Our task is to find the pressure at which Ge6Te3Se2S (C2/m) has a density of 6.27 g/cm³, within 0.03 g/cm³. Calculations with PET-OMat-S, run in UPET, will answer it. The choice is restricted to 0, 1.5, 3 and 6 GPa, since these are the only settings at which a run can be made.

At 3 GPa, the starting point, the result is 6.03 g/cm³.

So far the value is too low. Physics gives a clear hint here: pressure raises the density. Following that hint, we move to 6 GPa and obtain 6.27 g/cm³.

This meets the tolerance, and no further runs are needed.